Search for a chosen formation energy among crystals of space group P2 that contain oxygen

Which of 12 crystals of space group P2 that contain oxygen has a formation energy of -2.75 eV/atom, within 0.06 eV/atom? The formation energy is calculated for one candidate at a time, with r2SCAN in VASP 6.6.1. The following table shows the mean nearest-neighbour distance for each candidate, taken from earlier calculations.

```
candidate,mean nearest-neighbour distance (Å)
YTaNbAlO8,1.93
Hf3SnO8,2.03
YScTa2O8,1.97
NbSiGeO6,1.69
ScTa2InO8,1.96
HfSiGeO6,1.69
Lu2TaNbO8,1.97
GeSnO4,1.79
HfSi2SnO8,1.82
ZrSiO4,1.71
MgZnMo2O8,1.86
Si2GeSn3O12,1.72
```

Earlier results for crystals of space group P2 that contain oxygen suggest a rule. A larger mean nearest-neighbour distance mostly comes with a lower formation energy. Candidates were chosen with this in mind.

1. The search begins with Si2GeSn3O12, which gives -2.02 eV/atom.
2. The result is above the target. So the next candidate has a larger mean nearest-neighbour distance: HfSi2SnO8, at 1.82 Å. It gives -2.71 eV/atom.

This crystal is therefore the one sought.